VASP 6.6.1 calculations with PBEsol guide the search. The target is a density of 5.38 g/cm³ for BaLiF3 (cubic perovskite), within 0.01 g/cm³. We vary the strain along [001] under uniaxial stress. We restrict the search to the settings we can compute, which are 0, +1, +2 and +3 %.

We begin with 0 %. This gives 5.40 g/cm³. Our current result is too high. Because stretching a crystal usually lowers its density, we choose +1 % next. That run gives 5.38 g/cm³. This meets the target of 5.38 g/cm³. The search ends.